The biaxial strain in the plane normal to [111] that gives ZnTe (zinc blende) a chosen pressure

For ZnTe (zinc blende), the pressure depends on biaxial strain in the plane normal to [111]. The aim is a value of -0.92 GPa, within 0.20 GPa. The calculations are done with PBE in the unnamed code. The settings at which a calculation may be performed are restricted to -4.32, -1, -0.67 and +1.35 %.

At -4.32 %, the first run yields 3.11 GPa.
So far the result was too high. It is known that stretching a crystal lowers the pressure in it. That pointed to -0.67 % as the next setting. The run gave 0.43 GPa.
The last two runs give a straight line. That line hits the target at roughly +1.17 %. So the next run is at +1.35 %. It yields -0.79 GPa.
The target is met within the tolerance. That ends the search after three runs.